# Finding a target minimum direct gap among crystals of two elements

My aim was to find a crystal among 13 crystals of two elements with a minimum direct gap of 1.37 eV, allowing a deviation of 0.30 eV. Each candidate was calculated separately with G0W0@PBE in VASP. For the geometry of each crystal I used structures relaxed earlier with r2SCAN.

Since the mean atomic mass was already available for all candidates, I collected it in this table.

```
candidate    structure  mean atomic mass (u)
CdSe          wurtzite                  95.7
CO2             P3_221                  14.7
NaI          rock salt                  74.9
Li3Bi            Fm-3m                  57.4
AlSb       zinc blende                  74.4
Y2O3              R-3c                  45.2
KI           CsCl type                  83.0
AlP        zinc blende                  29.0
YCl3            P6_3/m                  48.8
CdS           wurtzite                  72.2
CO2             P6_222                  14.7
BaO2            I4/mmm                  56.4
CdS          rock salt                  72.2
```

For crystals of two elements, earlier results suggest that the minimum direct gap is mostly smaller when the mean atomic mass is higher. I used this rule to pick candidates.

For NaI, the first candidate, I got a minimum direct gap of 5.79 eV. Because the result was too high, I looked for a higher mean atomic mass and chose CdSe at 95.7 u. I got 1.22 eV. This crystal is the one I was looking for, so the search ended there.